## Matching a required electron affinity within films that contain sulfur

The aim is to find which of 13 films that contain sulfur has an electron affinity of 4.37 eV, to within 0.04 eV. The electron affinity is calculated for one candidate at a time with PBE+D3 in CP2K 2026.2. Before these calculations, the structures had been relaxed using PBE.

Previously calculated values of the band gap are as follows for each candidate.

```
candidate          crystal structure                    film  band gap (eV)
La2SO2(11-20)                  P-3m1                   4.1 Å           2.80
CuSbS2(010)                     Pnma                   7.7 Å           0.74
Si5S2O8(001)                       –   9 Å, S at the surface           2.83
CuAgAs2S2(100)                Pmn2_1                   5.8 Å           1.05
Cd3HgSe2S2(010)                   Cm                   8.6 Å           1.38
In2S3(10-11)                    R-3c                  11.0 Å           1.03
Cd5Te4S(11-20)                   R3m                   4.6 Å           2.07
Zn6Cd2S7O(11-20)                   –   8 Å, O at the surface           1.94
Zn3CdS4(11-20)                     –   8 Å, S at the surface           2.28
GaInS3(010)                       Cm                   5.8 Å           1.87
NaLiAl2S4(11-20)                P3m1                   9.6 Å           2.23
Zn6Cd2TeS7(11-20)                  –  8 Å, Te at the surface           2.26
Cd5Te2Se2S(11-20)                R3m                   4.5 Å           2.04
```

For films that contain sulfur, previous results suggest that the electron affinity is mostly smaller when the band gap is larger, and the candidates are chosen with this in mind.

Starting with Cd5Te2Se2S(11-20), the result is 3.47 eV. As the result is too low, the search moves to a smaller band gap, choosing CuAgAs2S2(100) (1.05 eV). This gives 4.00 eV. This is too low, so a crystal with a smaller band gap is tried next: CuSbS2(010), whose band gap is 0.74 eV. It gives 4.34 eV. That matches the target of 4.37 eV, and the search stops after three runs.